# Finding the share of S replaced by Se that sets the maximum zone-centre vibration frequency of PbS (rock salt)

We seek the share of S replaced by Se that brings the maximum zone-centre vibration frequency of PbS (rock salt) to 99.23 cm⁻¹. The tolerance is 2.00 cm⁻¹. Calculations use PET-OMAD-S in UPET. Calculations are available only at 0, 25, 50, 75 and 100 %.

Run one uses 75 % and gives 82.85 cm⁻¹. Too low so far. With one run, the way is unclear. We test 50 %, which gives 92.47 cm⁻¹.

A straight line through the last two runs reaches the target at about 32 %. The nearest available setting is 25 %. It gives 100.59 cm⁻¹. It matches the target of 99.23 cm⁻¹ within the tolerance. No further runs are needed.

The table below lists all runs in the order in which they were made.

```
share replaced (%)  max. vibration at Γ (cm⁻¹)
75                                       82.85
50                                       92.47
25                                      100.59
```